The question now is at which biaxial strain in the (001) plane the density of TiMoS3 (P2_1/m) reaches 4.85 g/cm³, to within 0.01 g/cm³. I answer it with r2SCAN calculations in VASP. For this question I work with the settings -2.25, -1.5, -0.75 and 0 % only, because those are the ones at which a run can be done.

Starting at 0 %, I find 4.70 g/cm³. So far the result is too low, and I know that stretching a crystal usually lowers its density. That points me to -0.75 %. It gives 4.75 g/cm³.

A straight line through the last two runs reaches the target at about -2.25 %. The nearest setting available is -2.25 %, which gives 4.85 g/cm³. This is close enough to the target of 4.85 g/cm³, and the search ends after three runs.